### Search over the biaxial strain in the (001) plane for a target density of NiSi (Pnma)

For NiSi (Pnma), the biaxial strain in the (001) plane was varied to bring the density to 6.10 g/cm³, within 0.01 g/cm³. Each run was a PET-OMat-S calculation in UPET 0.3.1. We were able to run the calculations at -3, -2, -1 and 0 % and at no other settings.

The first setting tried was 0 %, and the result was 5.95 g/cm³. At this point the value was too low. From physics, stretching a crystal usually lowers its density. Following this, -2 % was run next and gave 6.06 g/cm³. A linear estimate from the last two runs put the target at about -2.7 %. The closest setting available was -3 %, and the run there gave 6.11 g/cm³. At -3 % the value was 6.11 g/cm³, which met the target. The search took three runs.